### Tuning the mean nearest-neighbour distance of Ti2CrAl12Mo (P4/mmm) by strain along [100] under uniaxial stress

The question addressed is which strain along [100] under uniaxial stress gives Ti2CrAl12Mo (P4/mmm) a mean nearest-neighbour distance of 2.6936 Å to within 0.0010 Å. The answer comes from a series of PBEsol calculations in GPAW. Calculations are limited to a fixed set of settings, namely 0, +0.75, +1.5 and +2.25 %.

The search begins at +0.75 %, where the calculation gives 2.6851 Å. The value obtained so far is too low. Because stretching a crystal usually moves its atoms apart, the search moves to +1.5 %, which gives 2.6905 Å. The linear estimate from the last two runs is about +1.93 %. Taking the nearest available setting, +2.25 %, the calculation gives 2.6960 Å. The settings +1.5 % and +2.25 % are neighbours among those available, and the target of 2.6936 Å lies between their results, yet neither result falls within the tolerance. The closest is +2.25 %, with 2.6960 Å. A straight line between the two results reaches the target at about +1.92 %.